Among 10 crystals that contain sulfur, the search is for one with a band gap of 2.296 eV within 0.070 eV, using PBE calculations in SIESTA 5.4.2, one candidate at a time. The crystal structures had been relaxed with r2SCAN before these calculations. Each candidate's mean atomic mass, known beforehand, appears in the table below.

```
candidate    structure  mean atomic mass (u)
CuSbS2            Pnma                    62
Ge4TeSeS2        I-4m2                    70
AlGaS3              Cc                    39
Ge8Te3Se2S3       C2/m                    76
InAgS2           I-42d                    72
InCuSeS             Cc                    72
Cd4SnTe2S3        I4mm                    92
SnPb4Te2S3        I4mm                   130
PdSnS2            Imma                    72
Zn4CdS5           P3m1                    53
```

Guiding the choice is a trend seen in earlier results for crystals that contain sulfur, where a higher mean atomic mass mostly goes with a smaller band gap. A first calculation, for InAgS2, yields a band gap of 0.578 eV. This is too low, so a crystal with a lower mean atomic mass is next: Zn4CdS5, with 53 u. It gives 1.663 eV. Linear estimation from the last two results suggests a mean atomic mass of about 42 u. With 39 u, AlGaS3 is the nearest candidate left. It yields 2.320 eV. This crystal is the one the search was looking for, found after three runs.